At which strain along [001] under uniaxial stress does the basal-plane lattice thermal conductivity at 300 K of GeO2 (rutile) reach 35.54 W/(m K), within 0.08 W/(m K)? I answer this with PBEsol calculations in GPAW 26.7.0. I could only run the calculations at -3, -2, -1 and 0 %.

Starting at 0 %, I get 35.70 W/(m K). At the extreme setting used first, the computed value is too high. The remaining settings lie on a single side, and -1 % is taken next. It gives 35.50 W/(m K). This result is within the tolerance, which ends the search after two runs.